Among 11 crystals that contain silicon, I searched for one with a mean nearest-neighbour distance of 1.70 Å, to within 0.03 Å, calculating candidates one by one with PBEsol in GPAW.

Below are the candidates with their known mean atomic mass.

```
candidate           mean atomic mass (u)
AgRu3Si2 (P6/mmm)                  77.88
SiGeO4 (C2)                        27.45
Si3Pb3N8 (P-6)                     58.42
ScCdSi (P-6m2)                     61.82
ScTaSiGeO8 (I-4m2)                 37.88
FeSiGe (Cmmm)                      52.19
ZrSiO4 (C2)                        30.55
RuMo3Si8 (Cmmm)                    51.13
PdSiGe (P4/nmm)                    69.05
ZrCoSiGe (Pm)                      62.72
MnCoSi (Pnma)                      47.32
```

I rely on a trend seen in earlier results for crystals that contain silicon: those with a higher mean atomic mass mostly have a larger mean nearest-neighbour distance.

1. The first candidate is Si3Pb3N8, and its mean nearest-neighbour distance comes out as 1.85 Å.
2. That is too high, so I take a crystal with a lower mean atomic mass: FeSiGe, with 52.19 u. It gives 2.43 Å.
3. The result for FeSiGe moved away from the target, against the rule of thumb, so the mean atomic mass is not all that counts. I continue the search. To bring the value down I go to a lower mean atomic mass: SiGeO4 at 27.45 u gives 1.69 Å.

This is the crystal I was looking for.